The task is to find the biaxial strain in the (001) plane at which MoSiGe (I4mm) has a density of 7.445 g/cm³. A deviation of 0.010 g/cm³ is allowed. Each run is a calculation with PET-OMat-S, done in UPET 0.3.1. Only the following settings can be computed: 0, +0.8, +1.6 and +2.4 %.

At 0 %, the first calculation gives 7.540 g/cm³.
We have a value that is too high. It is known that stretching a crystal usually lowers its density. This points to +1.6 % as the next setting. That run gives 7.347 g/cm³.
Draw a straight line through the last two results. It meets the target near +0.79 %. We run at +0.8 %, the closest setting. The result is 7.444 g/cm³.
That is within the tolerance, and no further run is needed.